This section looks for a surface energy of 0.33 J/m², within 0.05 J/m², among 10 films with (110) faces. We compute the surface energy of each candidate separately, with PBE in VASP. For each candidate, the mean nearest-neighbour distance is known from earlier work. The table collects these results.

```
candidate     crystal structure    film  mean nearest-neighbour distance (Å)
NaBi(110)                P4/mmm  12.2 Å                               3.3737
Ti2Cd(110)               I4/mmm  10.1 Å                               2.8128
LiSi2N3(110)             Cmc2_1   9.2 Å                               1.7480
CuSn4(110)                 Ccce   8.5 Å                               2.7023
CsRb(110)             CsCl type   8.1 Å                               5.0826
Fe2NiRu(110)             P4/mmm   6.3 Å                               2.4728
CoRuSi2(110)             P4/mmm   8.2 Å                               2.3793
Fe2CoAu(110)               Pmmm   4.3 Å                               2.4347
Hf2TiN3(110)             I4/mmm   4.5 Å                               2.1622
InP(110)            zinc blende  16.9 Å                               2.5631
```

In earlier results for films with (110) faces, the mean nearest-neighbour distance and the surface energy mostly move in opposite directions. A larger mean nearest-neighbour distance thus points to a lower surface energy. This guides the choice.

For InP(110), the first candidate, the surface energy is 0.58 J/m². This is too high. So a crystal with a larger mean nearest-neighbour distance is next: Ti2Cd(110), with a mean nearest-neighbour distance of 2.8128 Å. It gives 1.63 J/m². Ti2Cd(110) does not follow the rule of thumb. Its result is further from the target. Other factors besides the mean nearest-neighbour distance must matter. We go on. Since the result is too high, CsRb(110) comes next. Its mean nearest-neighbour distance of 5.0826 Å is larger. The calculation gives 0.07 J/m². Since the result is too low, NaBi(110) comes next. Its mean nearest-neighbour distance of 3.3737 Å is smaller. The calculation gives 0.31 J/m². This is the crystal that was looked for. The search took four runs.